### A screen of crystals that contain hafnium for a chosen volume per atom

We search 11 crystals that contain hafnium for one with a volume per atom of 11.007 Å³ to within 0.500 Å³. Candidates are calculated one after another using rev-vdW-DF2 in CP2K.

For all candidates, the mean atomic mass is known in advance, as given in the following table.

<table>
<tr><th>candidate</th><th>structure</th><th>mean atomic mass (u)</th></tr>
<tr><td>Hf4Ta3C7</td><td>C2/m</td><td>96</td></tr>
<tr><td>Hf2TaVSi4</td><td>Pmmm</td><td>88</td></tr>
<tr><td>Hf3SnS8</td><td>P-4m2</td><td>76</td></tr>
<tr><td>HfSeS</td><td>P3m1</td><td>97</td></tr>
<tr><td>HfTiSn2Se3S5</td><td>Pm</td><td>72</td></tr>
<tr><td>Hf2TaNb2C5</td><td>C2/m</td><td>78</td></tr>
<tr><td>ZrHfTe2Se2</td><td>P2/m</td><td>114</td></tr>
<tr><td>Li2HfF6</td><td>P-31m</td><td>34</td></tr>
<tr><td>HfTiN2</td><td>P4/mmm</td><td>64</td></tr>
<tr><td>HfC</td><td>zinc blende</td><td>95</td></tr>
<tr><td>Zr2HfN3</td><td>I4/mmm</td><td>67</td></tr>
</table>

In crystals that contain hafnium, as earlier results show, those with a higher mean atomic mass mostly also have a larger volume per atom. The search is directed accordingly.

For HfC, the first candidate, the volume per atom comes out as 15.576 Å³. The result lies above the target. Moving to a lower mean atomic mass, we calculate Hf2TaNb2C5 (mean atomic mass 78 u) and find 11.527 Å³. From the last two results, a linear estimate suggests a mean atomic mass of about 76 u. We therefore calculate Hf3SnS8, whose mean atomic mass of 76 u is the closest left, and obtain 21.071 Å³. With Hf3SnS8, the value moves away from the target rather than toward it, showing that the mean atomic mass is not the only factor. The search goes on. Since the result is too high, the next candidate should have a lower mean atomic mass. We choose Li2HfF6, with 34 u, and obtain 11.106 Å³. This crystal matches the target of 11.007 Å³ within the tolerance and is the one that was looked for.